## Finding the pressure at which TiMoCN (R3m) reaches the wanted lattice parameter c

My goal was a lattice parameter c of 15.047 Å for TiMoCN (R3m), within 0.007 Å, by adjusting the pressure. I did the calculations in VASP at the r2SCAN level. The settings available to me are 0, 3, 6 and 9 GPa, and nothing in between.

I began with 0 GPa, which gave 15.096 Å. The last result was too high, and since pressure usually shortens the lattice parameters, 6 GPa was the sensible next setting. That run gave 15.000 Å. A linear estimate from the two latest runs gives about 3.1 GPa. The nearest available setting is 3 GPa, and there the result was 15.051 Å. This is close enough to 15.047 Å, and the search ended with that run.